Problem: which of 12 crystals of four elements has a volume per atom of 14.1 Å³, within 0.5 Å³? The volume per atom is calculated with PBEsol in GPAW, one candidate at a time.

Known in advance is the mean atomic mass of every candidate:

\begin{tabular}{lrr}
\hline
candidate & structure & mean atomic mass (u) \\
\hline
AlGaInAs3 & P1 & 72.72 \\
YAgTeS & R3m & 89.11 \\
HfTiSiGe & P2\_1/m & 81.77 \\
Zr4Co4Sb3As & P-43m & 86.74 \\
NbV2WGe8 & Pmmm & 79.97 \\
Si4Ge3SnC8 & R3m & 34.06 \\
Si4Ge4SnPb3 & Cm & 95.26 \\
SrCdAsF & P4/nmm & 73.49 \\
CuAgIrRu & P3m1 & 116.18 \\
CaMgC2O6 & R-3 & 18.44 \\
CaSnB2O6 & R-3 & 27.64 \\
CoPd3Si2Ge2 & Pm & 72.45 \\
\hline
\end{tabular}

Guide for the choice: in earlier results for crystals of four elements, the volume per atom is mostly larger where the mean atomic mass is higher.

Starting with HfTiSiGe, the result is 16.2 Å³.

The result lies above the target, so CoPd3Si2Ge2, whose mean atomic mass is lower at 72.45 u, is tried. It gives 14.4 Å³.

The search therefore ends here, after two runs, with the crystal that reaches 14.1 Å³.